**Search for the strain along [100] under uniaxial stress that gives Cd3Hg3Se2S4 (Cm) the wanted transverse strain**

At which strain along [100] under uniaxial stress does the transverse strain of Cd3Hg3Se2S4 (Cm) reach -0.5 %, within 0.1 %? This was determined with SevenNet-0 calculations in SevenNet 0.13.0. At -1.6, -0.8, +0.8 and +1.6 %, and at no other setting, runs could be performed.

Starting at -1.6 %, the calculation yields 0.6 %. Because a crystal that is stretched in one direction usually shrinks across it, a result that is too high points to -0.8 % as the next setting. That run gives 0.3 %.

Next, +1.6 % is chosen as the available setting nearest to +1.33 %, where a straight line through the last two results meets the target. It gives -0.6 %. The result meets the target of -0.5 % within the tolerance, which ends the search.